For Si7C (Amm2), what strain along [010] under uniaxial stress gives a uniaxial stress of 1.534 GPa within 0.200 GPa? Calculations with PET-OMat-S, done in UPET, will tell us. Keep in mind that the search is limited to the settings -1, -0.5, +0.5 and +1 %, because runs can only be carried out at these.

At -0.5 %, the starting point, the calculation yields -0.824 GPa. The result so far is too low. Since more stretching needs more tensile stress, the next setting should lie on the side that corrects this, so we ran +0.5 %, which gave 0.965 GPa. A linear estimate from the last two runs puts the target at roughly +0.82 %. The nearest setting available is +1 %, and the run there yields 1.909 GPa. We were not able to reach the target within the tolerance. It lies between the results for +0.5 % and +1 %, two neighbouring settings, and no setting exists between them. The best we can report is +1 %, with 1.909 GPa. A linear estimate places the target of 1.534 GPa at about +0.80 %.